This page records a search among 16 crystals of three elements for an elastic constant C12 of 114 GPa (tolerance 6 GPa). Calculations were done one by one with rigid-ion Morse in LAMMPS 22 Jul 2025.

For each candidate, the mean nearest-neighbour distance from earlier calculations is as follows.

```
candidate         structure  mean nearest-neighbour distance (Å)
LiScO2             P4_12_12                                2.001
ZrSiO4                F-43m                                1.678
CaZn2O3                P3m1                                1.995
GeSnO4                F-43m                                1.751
Sr6GeO8               Fm-3m                                2.248
AlFeO3                  R32                                1.864
CaZn3O4                P3m1                                1.980
Mg4ZnO5                R-3m                                2.111
SrCa3O4                R-3m                                2.417
Zr4GeO10               R-3m                                2.130
SrCaO2                P-6m2                                2.468
SrSnO3     cubic perovskite                                2.202
Ba6GeO8               Fm-3m                                2.335
Ca4ZnO5                R-3m                                2.319
Sr6SnO8               Fm-3m                                2.322
CoNi5O6               P-3m1                                2.098
```

In earlier results for crystals of three elements, the elastic constant C12 is mostly lower when the mean nearest-neighbour distance is larger. This trend guides the choice. The first candidate is Mg4ZnO5, and its elastic constant C12 comes out as 105 GPa. Since the result is below the target, I picked CoNi5O6, with a smaller mean nearest-neighbour distance of 2.098 Å. Its result is 113 GPa. That matches the target of 114 GPa within the tolerance, so this crystal is the one, found after two runs.